# Crystals that contain tungsten screened for density

I used SevenNet-l3i5 in SevenNet 0.13.0 to find which of 11 crystals that contain tungsten reaches a density of 11.051 g/cm³. The tolerance was 0.200 g/cm³, and each run covered one candidate.

The candidates and their known mean atomic mass:

```
candidate  structure  mean atomic mass (u)
ZrAlWC         P-3m1                  78.5
W3MoO12           P4                  52.5
AlWMo3S8         R3m                  58.1
TaGa6W          C2/m                  97.9
FeWMoB2         Cmmm                  71.5
AlCuWMo        F-43m                  92.6
GaWN2       P6_3/mmc                  70.4
TiWC             R3m                  81.2
ZrTi2WN4       P-3m1                  53.4
TaWMoAs3        Amm2                 114.3
WMoN             R3m                  97.9
```

Earlier results for crystals that contain tungsten show that those with a higher mean atomic mass mostly have a higher density. I used that to choose among the candidates.

I started with W3MoO12, which gives 6.056 g/cm³. That is too low. So the next candidate has a higher mean atomic mass: AlCuWMo, at 92.6 u. It gives 10.384 g/cm³. Too low, so I picked TaGa6W, whose mean atomic mass is higher at 97.9 u. Its result is 10.477 g/cm³. The value is too low. Next came TaWMoAs3, with a higher mean atomic mass of 114.3 u. That gives 11.199 g/cm³. That matches the target of 11.051 g/cm³. The search ends with this crystal, after four runs.